### Search for a target maximum zone-centre phonon frequency without LO shift among crystals that contain barium

The search seeks, among 13 crystals that contain barium, one with a maximum zone-centre phonon frequency without LO shift of 708.64 cm⁻¹ to within 20.00 cm⁻¹, calculating each candidate in turn with PBEsol in the unnamed plane-wave code. The candidates, with their known mean atomic mass:

| candidate | mean atomic mass (u) |
|---|---|
| Ba2LiRuO6 (Fm-3m) | 48 |
| BaI2 (Pnma) | 130 |
| BaSrTiNbO6 (F-43m) | 46 |
| BaSrTi2O6 (Amm2) | 42 |
| BaNiCu2 (R3m) | 81 |
| Ba2PbO4 (I4/mmm) | 78 |
| Ba2ZrHfO6 (Fm-3m) | 64 |
| Ba2Ca3As2O2 (I4/mmm) | 64 |
| BaNa2SiSe4 (I-42m) | 66 |
| Ba2NbFeO6 (P4/mmm) | 52 |
| BaGe2 (CdI2 type) | 94 |
| Ba2Mn2As2O (P6_3/mmc) | 79 |
| BaMgC4 (Cmmm) | 35 |

Candidates are selected according to a trend among crystals that contain barium: earlier results show that a higher mean atomic mass mostly goes with a lower maximum zone-centre phonon frequency without LO shift. For Ba2NbFeO6, the first candidate, the maximum zone-centre phonon frequency without LO shift comes out as 601.35 cm⁻¹. Since the value is too low, Ba2LiRuO6 follows, with its lower mean atomic mass of 48 u. The result is 714.19 cm⁻¹. This meets the target of 708.64 cm⁻¹ within the tolerance, so the crystal is the one looked for.